ThNi2P2 (P4/nmm): biaxial strain in the (100) plane needed for a chosen volume per atom

The question is at which biaxial strain in the (100) plane the volume per atom of ThNi2P2 (P4/nmm) comes to 14.94 Å³, within 0.02 Å³. It is settled by PBEsol calculations run in the unnamed plane-wave code. Calculations are available at 0, +0.75, +1.5 and +2.25 % and at no other settings.

Starting at 0 %: 14.73 Å³.

Next run: +0.75 %, chosen because the value is too low and stretching a crystal usually gives it more volume. It gives 14.84 Å³.

A linear estimate from the last two runs points to about +1.43 %. The closest available setting, +1.5 %, gives 14.95 Å³.

Target reached within the tolerance after three runs, so no further runs are needed.

The runs, in the sequence they were carried out:

| strain (%) | volume per atom (Å³) |
|---|---|
| 0 | 14.73 |
| 0.75 | 14.84 |
| 1.5 | 14.95 |